# Selecting one of the crystals of two elements by minimum direct gap

The aim is to find which of 13 crystals of two elements has a minimum direct gap of 1.4 eV, to within 0.2 eV. The minimum direct gap is calculated for one candidate at a time with r2SCAN in Quantum ESPRESSO. Each structure had already been relaxed with LDA, and these calculations were performed on the resulting geometries. Each candidate's mean atomic mass is known beforehand and is given in the table below.

```
candidate    structure  mean atomic mass (u)
MgO          rock salt                  20.2
AlP        zinc blende                  29.0
Ta2O5           I4/mmm                  63.1
MgO           P6_3/mmc                  20.2
Ag2O             Pn-3m                  77.2
ZnS        zinc blende                  48.7
CsAu         CsCl type                 164.9
WO3            P-42_1m                  58.0
MgO              Pm-3n                  20.2
MgO        zinc blende                  20.2
WO3          ReO3 type                  58.0
RbBr         CsCl type                  82.7
FeS2              Pnnm                  40.0
```

The choice is guided by earlier results for crystals of two elements, in which a higher mean atomic mass usually accompanies a smaller minimum direct gap. The search starts with ZnS, which gives 2.9 eV. With the value above the target, a candidate with a higher mean atomic mass is needed, and RbBr (82.7 u) gives 5.3 eV. Contrary to expectation, RbBr takes the value further from the target, which shows that the mean atomic mass does not determine everything. The search goes on. With the value above the target, a candidate with a higher mean atomic mass is needed, and CsAu (164.9 u) gives 1.5 eV. The result is within tolerance of the target, which identifies this as the crystal sought.